# Adjusting pressure to set the basal-plane phonon-limited electron mobility at 300 K of AlN (wurtzite)

Target: a basal-plane phonon-limited electron mobility at 300 K of 912.75 cm²/(V s) (tolerance 5.00 cm²/(V s)) for AlN (wurtzite), adjusted through the pressure. Method: PBEsol, Quantum ESPRESSO 7.5. Mobilities combine HSE06 bands (VASP) with GGA electron–phonon couplings (Quantum ESPRESSO). The computed settings are restricted to 0, 1.5, 3, 4.5 and 6 GPa.

The initial calculation at 0 GPa yields 924.46 cm²/(V s).
A value that is too high at the very end of the range leaves only the settings on one side to be tried, and the search accordingly moved to 3 GPa, where the result was 860.85 cm²/(V s).
With the target between the values at 0 GPa and 3 GPa, the next setting is 1.5 GPa. The result is 899.87 cm²/(V s).
The results at the neighbouring settings 0 GPa and 1.5 GPa enclose the target of 912.75 cm²/(V s), and both miss it by more than the tolerance. The closest value, 924.46 cm²/(V s), belongs to 0 GPa. Linear interpolation places the target near 0.7 GPa.